This search covers 12 crystals of four elements. It seeks a band gap of 6.184 eV (tolerance 0.200 eV) and calculates it with HSE06@PBE in GPAW 26.7.0 for one candidate at a time. The structures used here were relaxed with PBE in advance.

Already available for all candidates is the mean atomic mass:

```
candidate           mean atomic mass (u)
Sr6SiGeO2 (Pmma)                   65.84
Mg2HfSnO6 (I4/m)                   44.18
Ga2InBN4 (P3m1)                    40.14
Si4GePbN8 (R3m)                    36.02
LiAlSi2O6 (C2/c)                   18.61
HfSiGe2O8 (P3)                     39.99
RbKSn2O3 (R-3m)                    58.57
ZrHfGe2O8 (C2/m)                   45.25
BaMgC2O6 (R-3m)                    28.17
Cs2CdHgCl6 (Fm-3m)                 79.15
Al8GaInAs10 (Cm)                   57.48
Ca2Zr2SO5 (Pmn2_1)                 37.47
```

Among crystals of four elements, a higher mean atomic mass has mostly gone with a smaller band gap in earlier results, and the choice follows this.

LiAlSi2O6 is run first and yields 7.231 eV. Above the target. A higher mean atomic mass is tried with BaMgC2O6 (28.17 u), which gives 6.166 eV. This is the crystal the search was for, and no further candidate is checked.